The task is to find the pressure at which Co2Pt3Si10 (I4/mmm) has a mean nearest-neighbour distance of 2.353 Å, within 0.001 Å. I use PBEsol calculations in VASP for it. The available runs cover 0, 1.5, 3, 4.5 and 6 GPa, with nothing in between.

At 0 GPa, the first run comes out at 2.373 Å.

At this point the result is too high, and pressure usually brings the atoms closer together. That points to 3 GPa, and the run there gives 2.360 Å.

Going by a straight line through the last two points, the target lies at about 4.6 GPa. So I take 4.5 GPa, the nearest setting, which gives 2.353 Å.

This lies within the tolerance, so I stop the search.

Here are all of those runs in one table, in the order I made them.

| pressure (GPa) | mean nearest-neighbour distance (Å) |
|---|---|
| 0 | 2.373 |
| 3 | 2.360 |
| 4.5 | 2.353 |